**Adjusting the share of Ge replaced by Si to reach a target lattice parameter c in ZnGeO3 (R3c)**

In this example, the share of Ge replaced by Si is sought at which the lattice parameter c of ZnGeO3 (R3c) reaches 13.106 Å, within 0.040 Å. The question is answered by calculations with MACE-MPA-0 in MACE 0.3.16. Calculations can be run only at the following settings: 0, 25, 75 and 100 %.

A value of 12.537 Å is found in the first run, which is made at 100 %. The first run was made at an end of the range, and the value obtained was too low. Only the settings on one side therefore remain, so 75 % is tried next. It gives 12.742 Å.

A straight line through the last two runs reaches the target at about 31 %. The nearest setting available is 25 %, where 13.118 Å is obtained. The result is close enough to the target, 13.106 Å, and no further runs are needed. In total, three runs were made.

All runs described above are listed in the table below, in the order in which they were made.

| share replaced (%) | c (Å) |
|---|---|
| 100 | 12.537 |
| 75 | 12.742 |
| 25 | 13.118 |